The task is to determine the share of Sr replaced by Ba that brings the lattice parameter c of Sr4CaO5 (I4/m) to 5.279 Å within 0.020 Å. All runs use r2SCAN in the unnamed plane-wave code. Runs are available only at the following settings: 0, 25, 50, 75 and 100 %.

Run 1 at 25 %: 5.191 Å. The result is below the target. A second run at 0 % is needed to see which way to go, and it gives 5.101 Å. The last two runs, joined by a straight line, give an estimate of about 49 %. The next run is at 50 %, the nearest setting available, and gives 5.274 Å. The result meets the target of 5.279 Å within tolerance. The search ends after three runs.

The runs are summarized below in the sequence in which they were carried out.

```
share replaced (%)  c (Å)
25                  5.191
0                   5.101
50                  5.274
```